The exercise asked at which biaxial strain in the (0001) plane the volume per atom of MnCoGe (P6_3/mmc) reached 12.465 Å³, within 0.020 Å³. Calculations with PBE in VASP were used to answer it. Runs could be carried out only at 0, +0.8, +1.6 and +2.4 %, so the search was restricted to these settings.

A first run was made at 0 %. It gave 12.313 Å³. The result so far was too low. Since stretching a crystal usually gives it more volume, the next run used +1.6 %, which gave 12.607 Å³. From the last two runs, a linear estimate put the target at about +0.83 %. The nearest setting we could use was +0.8 %. It gave 12.458 Å³. This fell within the tolerance, so the search was complete after three runs.